Calculations with PBEsol in Quantum ESPRESSO 7.5 are used to find the strain along [1-100] under uniaxial stress at which Ga3As2P (P3m1) has a band gap of 0.644 eV. A deviation of up to 0.005 eV is accepted. Runs can only be done at -3, -2, -1 and 0 %.

The first run, at 0 %, gives 0.668 eV. The first run used a setting at one end of the range, and its result was too high. Only settings on one side of it remain. The next run uses −1 % and gives 0.663 eV. The target is still ahead in the same direction. The next run is at −2 %. It gives 0.647 eV. That lies within the tolerance around the target of 0.644 eV. The search stops here.